## Finding the biaxial strain in the (001) plane that gives Cu3Sn (Pmmn) a target strain normal to the plane

The task is to find the biaxial strain in the (001) plane at which Cu3Sn (Pmmn) has a strain normal to the plane of −1.29 %, to within 0.20 %. The calculations use PBE in GPAW. We can only run the calculation at the following settings: -1.6, -0.8, +0.8 and +1.6 %.

We begin with −0.8 %, which gives 1.16 %. So far the result is too high. We know that a crystal that is stretched in a plane usually gets thinner across it, and this tells us which side to move to. The next setting is +1.6 %, and it gives −2.40 %.

A linear estimate from the last two runs puts the target near +0.85 %. We run at +0.8 %, the closest available setting, and get −1.25 %. This matches the target of −1.29 % within the tolerance, so the search stops after three runs.

All the runs above appear in the table below, in the order in which they were performed.

| strain (%) | normal strain (%) |
|---|---|
| −0.8 | 1.16 |
| 1.6 | −2.40 |
| 0.8 | −1.25 |